The question here is at which share of Ga replaced by Al the lattice parameter a of GaInN2 (Cm) reaches 12.3034 Å, within 0.0090 Å. I answer it with calculations using PBEsol in VASP. For reference, the settings that can be run are 0, 33.3, 66.7 and 100 %. Values in between cannot be computed directly.

At 66.7 % the result is 12.2583 Å. The result lies below the target, and the direction is not yet known. A run at 33.3 % gives 12.3071 Å.

The target of 12.3034 Å is now met within the tolerance, so the search ends after two runs. Between the runs, an interpolation puts the exact value of 12.3034 Å at about 35.8 %.